The question addressed is which pressure gives TiN (rock salt) a volume per atom of 9.43 Å³ to within 0.01 Å³. The answer comes from a series of r2SCAN calculations in the unnamed plane-wave code. Calculations are limited to a fixed set of settings, namely 0, 1.5, 3, 4.5 and 6 GPa.

A first calculation at 0 GPa yields 9.48 Å³. The latest result is too high. The next setting is taken from the side indicated by the fact that pressure lowers the volume per atom, so the search proceeds to 3 GPa, where the value is 9.38 Å³. A linear estimate based on the last two runs gives about 1.5 GPa, and the run at the nearest available setting, 1.5 GPa, results in 9.43 Å³. With this, the target of 9.43 Å³ is met within the tolerance, and no further runs are needed.

Each run mentioned above appears in the table below, listed in the order of execution.

```
pressure (GPa)  volume per atom (Å³)
0                               9.48
3                               9.38
1.5                             9.43
```